### Formation energy across crystals that contain tantalum: progress toward a match

We have been working through 12 crystals that contain tantalum to find one with a formation energy of -0.3626 eV/atom, within 0.0700 eV/atom, by calculating the formation energy of each candidate in turn with r2SCAN in VASP. For each of the candidates, the volume per atom is available from previous calculations, as shown below.

| candidate | volume per atom (Å³) |
|---|---|
| Ta3Ge2PbC2 (Cmm2) | 19.942 |
| TaMoN2 (P-3m1) | 10.412 |
| Ta4NbW3C4 (Pm) | 13.316 |
| Ta3Nb (Cmmm) | 18.097 |
| K3TaO8 (I-42m) | 15.030 |
| TaNbAg2O6 (R-3) | 12.138 |
| ZrTaSiC (R3m) | 15.036 |
| Ta3Si5 (P4/mmm) | 14.930 |
| Ta5V2SiC6 (R3m) | 11.440 |
| Ta2AlCu (Pmmm) | 15.702 |
| Ta3Te4 (P6_3/m) | 26.207 |
| TaN (rock salt) | 10.677 |

Since earlier work on crystals that contain tantalum found that a larger volume per atom usually accompanies a higher formation energy, the candidates were chosen with this in mind.

1. For TaMoN2, the first candidate, the formation energy turned out to be -0.7942 eV/atom.
2. That was lower than wanted, so the search continued with TaNbAg2O6, which has a larger volume per atom at 12.138 Å³. Its result was -2.1865 eV/atom.
3. The calculation for TaNbAg2O6 did not follow the rule of thumb and led away from the target, so the volume per atom cannot be the whole story. We pressed on with the remaining candidates. Since the value lay below the target, the next candidate was Ta3Te4, which has a larger volume per atom of 26.207 Å³, and its calculation returned -0.3395 eV/atom.

That matches the target of -0.3626 eV/atom, and the search was complete.